This section describes a search for the shear strain between [010] and [001] that brings the effective hole mass of TiO2 (Pbca) to 1.576 mₑ, within 0.009 mₑ. All runs use r2SCAN in VASP. Calculations are available only at the following settings: 0, +2.25, +4.5 and +6.75 %.

The first run, at 0 %, gives 1.503 mₑ. At the extreme setting used first, the computed value is too low. The remaining settings lie on a single side, and +4.5 % is taken next. It gives 1.580 mₑ. As this lies within the tolerance, the search terminates here.